**CrN (I4/mmm): reaching a target volume per atom by varying the biaxial strain in the (001) plane**

The task is to find the biaxial strain in the (001) plane at which CrN (I4/mmm) has a volume per atom of 8.230 Å³. A deviation of 0.030 Å³ is allowed. Each run uses PBEsol in VASP. Only a fixed set of settings is available. These are -4.5, -3, -1.5 and 0 %.

A first run at 0 % gives 8.440 Å³. So far the result is too high. Since stretching a crystal usually gives it more volume, we move to -1.5 %. The result is 8.226 Å³. The tolerance is met. The search took two runs in total.